This section seeks, among 9 crystals of the CsCl type, one whose lattice parameter a is 3.189 Å within 0.040 Å. Each candidate is calculated in turn with PBEsol+D3(BJ) in VASP.

The mean atomic mass is already known for every candidate and is listed below.

| candidate | mean atomic mass (u) |
|---|---|
| PbS | 119.6 |
| AlRh | 64.9 |
| AlNi | 42.8 |
| PbSe | 143.1 |
| BaZn | 101.4 |
| ClO | 25.7 |
| InPd | 110.6 |
| YTl | 146.6 |
| LaHg | 169.8 |

Earlier results for crystals of the CsCl type show that those with a higher mean atomic mass mostly have a larger lattice parameter a. This guides the choice among the candidates. A first calculation for AlNi yields 2.832 Å. The result is too low, so the next candidate should have a higher mean atomic mass: AlRh, at 64.9 u, which gives 2.944 Å. From a straight line through the last two points, a mean atomic mass of about 113.2 u should meet the target. The nearest candidate left is InPd, at 110.6 u, giving 3.210 Å. With this result inside the tolerance, the search among crystals ends after three runs.